### Finding the right share of Ga replaced by Al for a target formation energy in Ga4SbAs2P (P-42m)

Using PBE in the unnamed code, I looked for the share of Ga replaced by Al at which the formation energy of Ga4SbAs2P (P-42m) equals -0.3133 eV/atom to within 0.0060 eV/atom. I could only run the calculations at 0, 25, 50, 75 and 100 %, so the answer has to come from those settings.

At 75 %, the result is -0.3743 eV/atom. Too low, but a single run does not show which way the value moves. A second run at 25 % gives -0.3130 eV/atom. That is close enough to the target of -0.3133 eV/atom, so the search ends after two runs.